**Tuning the in-plane stress of In6As4PN (Pmm2) through the biaxial strain in the (001) plane**

The aim of this part of the work was to locate the biaxial strain in the (001) plane for which the in-plane stress of In6As4PN (Pmm2) equals -2.163 GPa within a tolerance of 0.200 GPa. The calculations were carried out with PBEsol in Quantum ESPRESSO. Since runs are possible only at -2.4, -1.2, +1.2 and +2.4 %, the answer is restricted to these values.

The search started from +1.2 %, which gives a value of 0.916 GPa. It is known that more stretching needs more tensile stress. As the current result was too high, this pointed to -1.2 % as the next setting, and the run there gave -0.997 GPa.

From a linear estimate through the previous two runs, the target should lie at about -2.7 %. The closest setting that can be used is -2.4 %, and it gives -2.079 GPa. The result is thus within the tolerance, and the search concluded after three runs in total.